This section records a search among 11 crystals of space group Cmmm for one with a formation energy of -1.7962 eV/atom, within 0.0800 eV/atom. Each candidate was calculated in turn with PBEsol in Quantum ESPRESSO 7.5. I start from the mean nearest-neighbour distances obtained in earlier calculations, which the table below gives for each candidate.

| candidate | mean nearest-neighbour distance (Å) |
|---|---|
| Sc2AlInN4 | 2.1633 |
| Si2SnPbO8 | 1.8467 |
| SrFe2O3 | 2.0153 |
| MnCrN2F2 | 1.8851 |
| MgSc2V2Cd | 2.7411 |
| Ge3SnS4 | 2.6844 |
| WMo | 2.7174 |
| HfTiGe2 | 2.6334 |
| VBO4 | 1.7255 |
| FeNiPt2 | 2.6186 |
| ZrNb3 | 2.7945 |

I relied on a trend seen in earlier results for crystals of space group Cmmm: where the mean nearest-neighbour distance is larger, the formation energy is mostly higher as well. I started with WMo, which gives -0.0035 eV/atom. That is too high, so I turned next to a crystal with a smaller mean nearest-neighbour distance: VBO4, whose mean nearest-neighbour distance is 1.7255 Å. It gives -1.8379 eV/atom. I therefore take this crystal as the answer to the search, after two runs in total.